We look for the biaxial strain in the (11-20) plane at which ZnSiN2 (R3m) has a phonon-limited electron mobility at 300 K normal to the strained plane of 935.1 cm²/(V s) (to within 20.0 cm²/(V s)), using PBEsol in Quantum ESPRESSO. Mobilities combine HSE06 bands (VASP) with GGA electron–phonon couplings (Quantum ESPRESSO). Runs can be performed at 0, +1.5, +3 and +4.5 %, but not at any intermediate setting.

We start at +1.5 %, which gives 817.6 cm²/(V s).

That is below the target. A second run, at 0 %, gives 923.8 cm²/(V s) and shows the direction.

This lies within the tolerance, which completes the search.